We searched for the biaxial strain in the (0001) plane at which the strain normal to the plane of WSe2 (P6_3/mmc) equals 0.38 % to within 0.08 %. All runs used PET-OMAD-S+D3(BJ) as implemented in UPET 0.3.1. No setting other than -1.6, -0.8, +0.8 and +1.6 % is accessible to the calculations.

The initial run at +0.8 % resulted in −0.38 %.
So far the result is too low. It is known that a crystal that is stretched in a plane usually gets thinner across it. The search therefore moves to −1.6 %. There the value is 0.77 %.
A linear estimate from the last two runs places the target near −0.79 %. We used the nearest available setting, −0.8 %, and obtained 0.38 %.
This lies within the tolerance of the target value. No further runs are needed.